To find a crystal among 10 crystals of space group I-4m2 with a formation energy of −0.45 eV/atom (within 0.10 eV/atom), I calculated candidates one at a time using SevenNet-0 in SevenNet.

The table below lists the volume per atom of each candidate, as known from earlier calculations.

```
candidate    volume per atom (Å³)
Zr2SiSnO8                   12.53
Hf2SiSnO8                   12.17
LiCuAgS2                    16.51
ZrCoRuSi2                   14.69
LiBeAgS2                    15.61
ZrTiSi2O8                   10.69
InAgAu2                     19.00
Ti2SiSnO8                   11.12
HfTiO4                      13.01
La2Ga5In5Ni                 23.79
```

Among crystals of space group I-4m2, a larger volume per atom mostly goes with a higher formation energy, at least in earlier results. That is a useful guide here. The first candidate is Ti2SiSnO8, and its formation energy comes out as −2.37 eV/atom. Since the result is below the target, I picked LiCuAgS2, with a larger volume per atom of 16.51 Å³, and got −0.30 eV/atom. A straight line through the last two results puts the target at a volume per atom of about 16.12 Å³. Of those left, LiBeAgS2 comes nearest (15.61 Å³), and it gives −0.56 eV/atom. After three runs, I have to report no hit. The guiding rule, together with what the runs gave, puts the volume per atom of the wanted crystal between 15.61 Å³ and 16.51 Å³, with −0.45 eV/atom as the aim. No candidate left untried falls there. Nearest was LiBeAgS2, with −0.56 eV/atom.